# Matching a wanted elastic constant C11 within a set of crystals of three elements

Here we have 14 crystals of three elements. We want one whose elastic constant C11 is 225.75 GPa, give or take 20.00 GPa. The runs use MACE-MPA-0 in MACE, one candidate at a time. Earlier calculations give the mean nearest-neighbour distance of each candidate. The table below lists them.

| candidate | structure | mean nearest-neighbour distance (Å) |
|---|---|---|
| Al6Co5Rh | P4/mmm | 2.48 |
| TiMn3O6 | R3 | 1.97 |
| Si4GeSn | P3m1 | 2.43 |
| BaLiP | P-62m | 3.01 |
| Sr3SiSe | P3m1 | 3.12 |
| MgZr4O8 | R-3m | 2.16 |
| Ba3GaO5 | I4/mcm | 2.26 |
| Cd2SeS | R-3m | 2.80 |
| Hf4NbN5 | R-3m | 2.24 |
| Ni2AgSn | F-43m | 2.69 |
| Mg2HgS3 | P3m1 | 2.50 |
| GaIn4As5 | R3m | 2.63 |
| TiMo3N4 | R-3m | 2.15 |
| Co2NiGe | Heusler | 2.45 |

Earlier results for crystals of three elements show a pattern. Those with a larger mean nearest-neighbour distance mostly have a lower elastic constant C11. We use this to choose the next candidate.

First we calculate Ni2AgSn. Its elastic constant C11 is 101.31 GPa.

The result is too low. A crystal with a smaller mean nearest-neighbour distance should help. We choose Si4GeSn, at 2.43 Å, and get 122.87 GPa.

This lies below the target. So we move to a smaller mean nearest-neighbour distance. MgZr4O8 has 2.16 Å and gives 214.77 GPa.

The result is close enough to 225.75 GPa, and the search stops here.